Sought: a crystal among 12 crystals that contain carbon whose transverse speed of sound is 1.88 km/s, within 0.10 km/s. The transverse speed of sound is obtained with MACE-MPA-0 in MACE 0.3.16, for one candidate at a time. The volume per atom of each candidate, known from earlier calculations, is listed in the following table.

| candidate | volume per atom (Å³) |
|---|---|
| Si6GeSnC4 (P1) | 14.0 |
| Mn3InC (Pm-3m) | 12.7 |
| Ta3AlC4 (C2/m) | 10.9 |
| Ta4Nb2C3 (Cm) | 14.0 |
| SrHfCO (P3m1) | 18.4 |
| Mg2Co3Pd3C2 (P-4m2) | 12.3 |
| Ta3Nb3P4C2 (P-3m1) | 14.2 |
| Zr3HfC2N2 (Cmmm) | 12.4 |
| TiMoCN (P4mm) | 10.2 |
| MoSiC2 (P-4m2) | 11.6 |
| Zr3CN2 (I4/mmm) | 12.5 |
| Ta2SiC (Pmm2) | 14.5 |

The choice was guided by earlier results for crystals that contain carbon, in which the transverse speed of sound is mostly lower where the volume per atom is larger.

The calculation for the first candidate, TiMoCN, yields 4.46 km/s. Since the value is too high, a candidate with a larger volume per atom is chosen. Ta2SiC (14.5 Å³) gives 2.12 km/s. A crystal with a larger volume per atom is required, as the last value is too high. SrHfCO, whose volume per atom is 18.4 Å³, yields 1.84 km/s. The target of 1.88 km/s is matched within the tolerance by this crystal, and the search was closed after three runs.